Among 11 crystals that contain tellurium, I searched for the one whose minimum direct gap is 0.45 eV, with a tolerance of 0.09 eV. I calculated the minimum direct gap for each candidate in turn using PBE+rVV10L in VASP 6.6.1. For the geometry of each crystal I used structures relaxed earlier with PBEsol.

For every candidate the mean atomic mass was known beforehand, as shown in the table.

| candidate | structure | mean atomic mass (u) |
|---|---|---|
| Li2ZrTeO6 | R3 | 32.87 |
| Mg4TeSe2S | Pm | 51.85 |
| Mg2TeS | P3m1 | 52.07 |
| Pb3Te2Se | I4/mmm | 159.30 |
| Cd4TeSe2S | Pm | 95.91 |
| NaAuTe4 | P2/c | 121.73 |
| PbTe2O5 | P2_1/c | 67.80 |
| BaTe | rock salt | 132.47 |
| Zn2TeS | P3m1 | 72.60 |
| TaNbCu6Te8 | P-42m | 104.75 |
| Zn4TeSe2S | Pm | 72.39 |

My choice was guided by a trend in earlier results for crystals that contain tellurium: those with a higher mean atomic mass mostly have a smaller minimum direct gap.

I began the search with Mg4TeSe2S and obtained 1.97 eV.

The value was too high. I therefore picked TaNbCu6Te8, with a higher mean atomic mass of 104.75 u, and got 1.26 eV.

This was too high, so I chose a crystal with a higher mean atomic mass next: NaAuTe4, whose mean atomic mass is 121.73 u. It gave 0.49 eV.

So this is the crystal I was searching for, and I stopped at this point.